PBE+D3(BJ) calculations in the unnamed code locate the biaxial strain in the (001) plane that gives Sb2S3 (C2/m) a volume per atom of 24.03 Å³, within 0.06 Å³. The available runs cover -3, -1.5, 0, +1.5 and +3 % and no settings in between.

At 0 %, the first run yields 23.91 Å³. The current result is too low, and stretching a crystal usually gives it more volume. The search therefore tries +3 % next and obtains 24.46 Å³. With the target bracketed by 0 % and +3 %, the next setting is +1.5 %. It returns 24.20 Å³. The search ends without a match. Settings 0 % and +1.5 % are neighbours and bracket the target of 24.03 Å³, yet both results fall outside the tolerance. Setting 0 % comes closest with 23.91 Å³. Linear interpolation between the two places the target at about +0.6 %.